To find a median optical transition energy of 4.662 eV, within 0.100 eV, among 10 crystals that contain arsenic, I ran PBEsol calculations in VASP 6.6.1 for one candidate after another. The table below gives the minimum direct gap of the candidates, taken from earlier calculations.

```
candidate      structure  minimum direct gap (eV)
BaHfAs2O8          P-3m1                    3.803
ZnBeSi2As4         I-42m                    0.614
Ba2TaAsO6          Fm-3m                    2.192
CdSiAs2            I-42d                    0.581
Al2AsN                Cm                    1.649
Sc2In2As3F3           C2                    0.167
Mg2SiSnAs4           I-4                    1.024
BAs          zinc blende                    3.239
AlAs            wurtzite                    1.706
CsMg4AsN2         P4/mmm                    0.350
```

Among crystals that contain arsenic, a larger minimum direct gap has generally gone together with a higher median optical transition energy in earlier results. The selection here is guided accordingly. Starting with BAs, the result is 5.513 eV. Since the result is above the target, I chose a crystal with a smaller minimum direct gap, namely Ba2TaAsO6 (2.192 eV), which gave 6.157 eV. The result for Ba2TaAsO6 moved away from the target, against the rule of thumb, so the minimum direct gap is evidently not all that counts. Since the result is above the target, I chose a crystal with a smaller minimum direct gap, namely Mg2SiSnAs4 (1.024 eV), which gave 3.527 eV. A linear estimate from the last two points places the target near a minimum direct gap of 1.528 eV. The closest remaining candidate is Al2AsN, at 1.649 eV, which yielded 4.600 eV. This is the crystal in question, and the search ends after four runs.